For Si2N2O (Cmc2_1), the biaxial strain in the (001) plane is sought that gives a minimum direct gap of 4.855 eV, with a tolerance of 0.010 eV. All runs use PBE+D3(BJ) in ABINIT. The crystal structures had been relaxed beforehand with PBE. The protocol allows calculations at -0.5, 0, +0.5 and +1 % and at no intermediate or further settings.

Run 1, at 0 %, gives 4.927 eV. The value exceeds the target, and one run does not show which way to go, so +0.5 % is tried next. It gives 4.856 eV. The result agrees with the target of 4.855 eV to within the tolerance, so the search is complete after two runs.